**Picking from crystals that contain arsenic by band gap**

The aim is a crystal with a band gap of 1.85 eV, within 0.05 eV, chosen from 8 crystals that contain arsenic. Candidates are calculated one by one with r2SCAN in GPAW. The crystal structures had been relaxed beforehand with a different method, PBEsol.

What I have to start with is the mean atomic mass of each candidate, listed below.

```
candidate      structure  mean atomic mass (u)
Ga3InAs4           P-43m                 77.96
AlGa2AsP2           Imm2                 50.55
VZnAs                 C2                 63.75
Ga6In6SbAs2P9         Pm                 69.07
MgSiAs2           Pna2_1                 50.56
Al2GaSb2As         I-4m2                 73.69
GaIn2As2P           Imm2                 80.03
AlGa4InAs2P4          Cm                 57.87
```

Earlier results for crystals that contain arsenic show that those with a higher mean atomic mass mostly have a smaller band gap. I use this to guide my choice.

Starting with GaIn2As2P, I get 0.51 eV. The value falls short, so I look for a lower mean atomic mass and pick AlGa4InAs2P4, at 57.87 u. Its result is 1.67 eV. Too low, then. I move to MgSiAs2, whose mean atomic mass is lower at 50.56 u, and get 1.76 eV. That is too low, so I turn to a crystal with a lower mean atomic mass: AlGa2AsP2, at 50.55 u. It gives 1.82 eV. That meets the target 1.85 eV within the tolerance, so the search ends with this crystal.